The transverse speed of sound of Si (diamond) depends on the share of Si replaced by Ge. Using Tersoff in LAMMPS, we search for the setting that brings it to 4.750 km/s, within 0.070 km/s. The setup permits calculations at 0, 37.5, 62.5, 75 and 100 %, and no other values can be chosen.

We begin at 75 % and obtain 3.512 km/s.

This lies below the target. A second run at 37.5 % is needed to establish the direction, and it gives 3.955 km/s.

The direction is correct, yet the step was too small. We proceed to 0 % and obtain 4.712 km/s.

Since this is within the tolerance, the search is complete.

The table below lists all runs described above, in the order in which they were carried out.

```
share replaced (%)  transverse speed of sound (km/s)
75                                             3.512
37.5                                           3.955
0                                              4.712
```